We seek the biaxial strain in its plane at which the electron affinity of SnSb2Te4 (single layer) comes to 4.44 eV, within 0.02 eV. Each run is a calculation with PBE in GPAW 26.7.0. Only the settings -0.8, 0, +0.8 and +1.6 % can be computed.

We begin at +1.6 %. The result is 4.54 eV.

The opening run sat at one end of the range of settings. Its value is too high. This leaves only the settings on one side. The search continues with 0 %, which yields 4.31 eV.

By a linear estimate, the target lies at about +0.90 %. The closest setting we can use is +0.8 %, which gives 4.43 eV.

This meets the target of 4.44 eV within the tolerance. The search stops after three runs.